## Finding a target band gap among crystals of three elements

Which of 14 crystals of three elements has a band gap of 4.324 eV, within 0.200 eV? This is answered by calculating the band gap of one candidate at a time, with PBE in CP2K 2026.2. Structural relaxation was done beforehand with r2SCAN, and the values here were calculated on those structures.

For every candidate, the mean atomic mass is already known. It is given in the following table.

| candidate | mean atomic mass (u) |
|---|---|
| ScInN2 (Pmmn) | 46.9 |
| CuBiBr4 (R-3m) | 98.7 |
| CaAl2C2 (P-3m1) | 23.6 |
| La5ScO9 (Cm) | 58.9 |
| NbAlO4 (Cmmm) | 30.6 |
| Zr3HfO8 (Amm2) | 48.3 |
| HfSi3O8 (Fmm2) | 32.6 |
| In4Au3Sn2 (P-3m1) | 143.1 |
| CdSnO3 (C2/m) | 55.8 |
| WGeC2 (P-4m2) | 70.1 |
| Y2Ti2O7 (Fd-3m) | 35.0 |
| Al2GaAs3 (Imm2) | 58.1 |
| TaAgN2 (R-3m) | 79.2 |
| K3SbSe4 (R3c) | 69.4 |

Within crystals of three elements, previous results show an opposite trend between the two properties: as the mean atomic mass increases, the band gap mostly decreases. The next candidate is chosen with this in mind.

The first candidate is HfSi3O8, and its band gap comes out as 5.199 eV. The last result is too high, so a crystal with a higher mean atomic mass is next: Zr3HfO8, whose mean atomic mass is 48.3 u. It gives 4.205 eV. This crystal meets the target of 4.324 eV, which ends the search.